The aim is to establish the biaxial strain in the (001) plane for which the mean nearest-neighbour distance of Zn5TeSe3S (Imm2) lies within 0.0010 Å of 2.4897 Å. To this end, runs at several settings were made with PBE in the unnamed code. The available settings are restricted to -1.6, -0.8, 0, +0.8 and +1.6 %, and no intermediate values can be computed.

Starting at 0 %, one obtains 2.4769 Å. At this stage the result is too low. It is known that stretching a crystal usually moves its atoms apart, and the search therefore moves to +0.8 %, where the value is 2.4830 Å. On a linear estimate from the preceding two runs, the target should be met near +1.68 %. The next run is at +1.6 %, the nearest setting available, and gives 2.4893 Å. The result is thus close enough to the target, and the search is complete after three runs.